### A target density among crystals that contain germanium

The task: find one of 13 crystals that contain germanium whose density is 7.9 g/cm³, within 0.2 g/cm³. We calculate candidates one by one with PBE in Quantum ESPRESSO.

We already know the mean atomic mass for each candidate:

| candidate | structure | mean atomic mass (u) |
|---|---|---|
| Si2GeC | Pmn2_1 | 35.20 |
| LaCoNiGe2 | P4/nmm | 80.36 |
| Si2GeP4 | P2_1/m | 36.10 |
| MgZnGe4O10 | Amm2 | 33.76 |
| Si3GeC2 | Pm | 30.15 |
| In2AgGe2 | I4_1/amd | 96.55 |
| HfTiSiGe | Pmmm | 81.77 |
| MgGeO2 | C2/m | 32.23 |
| SiGe3 | P-4m2 | 61.49 |
| Co4Si3Ge | R3 | 49.08 |
| Zr2Fe3Ge | P6_3/mmc | 70.44 |
| HfZn4Si2GeN8 | P1 | 42.55 |
| ZnRh2Ge3 | Fmm2 | 81.52 |

For crystals that contain germanium, earlier results link the two properties: when the mean atomic mass is higher, the density is mostly higher. We choose candidates with this in mind. Candidate one is MgZnGe4O10. The calculation gives 5.0 g/cm³. Below the target. Next comes Zr2Fe3Ge, with a higher mean atomic mass of 70.44 u. It gives 7.9 g/cm³. This is within the tolerance of the target, and the search stops after two runs.